### Finding the biaxial strain in its plane that gives TiSeS (single layer) the wanted mean nearest-neighbour distance

The aim of this search is the biaxial strain in its plane that brings the mean nearest-neighbour distance of TiSeS (single layer) to 2.437 Å within 0.001 Å. All runs use LDA in VASP 6.6.1. For this question I am limited to the settings -2.4, -1.2, 0, +1.2 and +2.4 %, and I cannot place runs between them.

My first calculation was at 0 %. The result is 2.422 Å. The value so far was too low. Since stretching a crystal usually moves its atoms apart, I moved to +1.2 %, on the side this points to, and obtained 2.429 Å. A straight line through the last two runs reaches the target at about +2.6 %. The nearest available setting is +2.4 %, which gives 2.437 Å. With that, the target of 2.437 Å is met within the tolerance, after three runs in total.

I have collected every run mentioned above in the following table, in the order in which I made them.

```
strain (%),mean nearest-neighbour distance (Å)
0,2.422
1.2,2.429
2.4,2.437
```